Finding one of the crystals of two elements with the wanted volume per atom

We have been working through 13 crystals of two elements to find one with a volume per atom of 17.21 Å³, within 0.50 Å³, by calculating the volume per atom of each candidate in turn with PBEsol in SIESTA 5.4.2. The mean atomic mass of every candidate is already known and is listed in the table below.

\begin{tabular}{lr}
\hline
candidate & mean atomic mass (u) \\
\hline
Li3Bi (Fm-3m) & 57 \\
LiAg (Cmcm) & 57 \\
ZnCd (Fd-3m) & 89 \\
CoO (R-3m) & 37 \\
Al2Mo (P6/mmm) & 50 \\
YF3 (ReO3 type) & 36 \\
WO2 (P2\_1/c) & 72 \\
CdP2 (Pna2\_1) & 58 \\
LaAs (rock salt) & 107 \\
Al2Ru (P4/mmm) & 52 \\
InAu5 (R32) & 183 \\
TiC (rock salt) & 30 \\
VN (P-62m) & 32 \\
\hline
\end{tabular}

Within crystals of two elements, earlier results show the mean atomic mass and the volume per atom rising together for the most part, with a higher mean atomic mass mostly meaning a larger volume per atom, and this informed the order of the search.

For Li3Bi, the first candidate, the volume per atom turned out to be 18.68 Å³.

That was higher than wanted, so the search continued with Al2Mo, which has a lower mean atomic mass at 50 u. Its result was 14.99 Å³.

Since the value lay below the target, the next candidate was Al2Ru, which has a higher mean atomic mass of 52 u, and its calculation returned 16.81 Å³.

This is the crystal that was sought, so the search ended here after three runs.